## Finding the thickness of a film with (11-20) faces that gives Zn4TeSe2S (P3m1) a chosen band gap

Using PBEsol in GPAW, I searched for the thickness of a film with (11-20) faces at which Zn4TeSe2S (P3m1) has a band gap of 2.084 eV, with a tolerance of 0.070 eV. Prior to the calculations reported here, each structure was relaxed with PBE. It should be said that runs could only be carried out at 4.1, 6.1, 8.2 and 10.2 Å, and no intermediate settings were considered.

Starting at 4.1 Å gives a value of 2.971 eV.
The first run used the setting at one end of the available range, and the value it gave was too high. This meant that only the settings on one side of it were left to try, so the next run used 8.2 Å, which gave 1.883 eV.
With the target between the results for 4.1 Å and 8.2 Å, a run at 6.1 Å was the obvious next step. It gives 2.120 eV.
As this falls within the tolerance, no further runs were needed.